### Li2PtF6 (P4_2/mnm): choice of thickness of a film with (001) faces for a target electron affinity

This entry looks for the thickness of a film with (001) faces at which Li2PtF6 (P4_2/mnm) has an electron affinity of 3.84 eV, within 0.01 eV. The runs use HSE06@PBE in GPAW. PBEsol was used for the preceding structure relaxation. The choice of setting is limited to 4.6, 9.2, 13.7 and 18.3 Å.

The search starts at 18.3 Å. The result there is 3.93 eV.

The first run sat at the edge of the available settings. It came out too high. Settings on only one side are left to try. The run with 13.7 Å gives 3.91 eV.

The last step went the right way but not far enough. The next run is at 4.6 Å, further on. It gives 3.65 eV.

The target is bracketed by 4.6 Å and 13.7 Å. A run at 9.2 Å, inside that range, gives 3.84 eV.

The result meets the target within the tolerance. No further runs are needed.